### Finding the pressure that gives RuPbBi2O6 (Pmm2) a chosen density of states near the Fermi level

For RuPbBi2O6 (Pmm2), we look for the pressure that gives a density of states near the Fermi level of 0.288 states/eV per atom, to within 0.007 states/eV per atom. Each run is a PBEsol calculation in GPAW 26.7.0. The crystal structures used here had been relaxed beforehand with r2SCAN. We can carry out runs at 0, 4, 8 and 12 GPa and at no other settings.

The search opens with a run at 0 GPa, which gives 0.216 states/eV per atom. An extreme setting was used first, and it produced a value below what we want. The search can only go one way from there. The next run, with 4 GPa, gives 0.271 states/eV per atom. Since we are closer but not yet there, the next run goes further, to 8 GPa. It gives 0.308 states/eV per atom. The target of 0.288 states/eV per atom lies between the results for 4 GPa and 8 GPa, two neighbouring settings, but neither result is within the tolerance. The closer of the two is 4 GPa, with 0.271 states/eV per atom. A straight line between the two results reaches the target at about 5.8 GPa.